The volume per atom of TiNiSn (half-Heusler) should come to 17.68 Å³ (tolerance 0.03 Å³). The biaxial strain in the (001) plane is varied, and each setting is calculated with PBE in GPAW. Calculations are limited to 0, +0.75, +1.5 and +2.25 %.

The first setting tried is 0 %, which gives 17.48 Å³. Stretching a crystal usually gives it more volume. With the value too low, that points to +1.5 % as the next setting. Result: 17.83 Å³. On a linear estimate the target lies at about +0.86 %. The closest setting that can be run is +0.75 %: 17.66 Å³. This meets the target of 17.68 Å³. Search ends.